**Tuning the lattice parameter c of CO2 (P6_222) by varying the pressure**

The aim of this part was to find the pressure at which the lattice parameter c of CO2 (P6_222) reached 4.6254 Å, within 0.0020 Å. To answer this, calculations were run with LDA in CP2K 2026.2. The only settings at which runs could be carried out were 0, 3, 6, 9 and 12 GPa.

At 6 GPa, the first calculation gave 4.6071 Å. At this point the value was too low. From physics, pressure usually shortens the lattice parameters. Following this, 0 GPa was run next and gave 4.6240 Å. This result was close enough to the target of 4.6254 Å, and the search was stopped after two runs.